### The minimum direct gap of Sr2ZnN2 (I4/mmm) as a function of biaxial strain in the (100) plane, and where it meets the target

To see at which biaxial strain in the (100) plane Sr2ZnN2 (I4/mmm) attains a minimum direct gap of 0.564 eV, within 0.008 eV, we run a sequence of calculations with LDA in SIESTA 5.4.2. We should keep in mind that runs can only be made at the following settings: -2, -1, 0, +1 and +2 %.

At 0 %, the starting point, the result is 0.716 eV.
We are too high, but one run does not show which direction lowers the value. A second run at +1 % gives 0.642 eV.
The straight line through the two most recent results crosses the target close to +2.1 %. So we run at +2 %, the nearest setting, and get 0.562 eV.
That lies within the tolerance of the target, so the search ends here.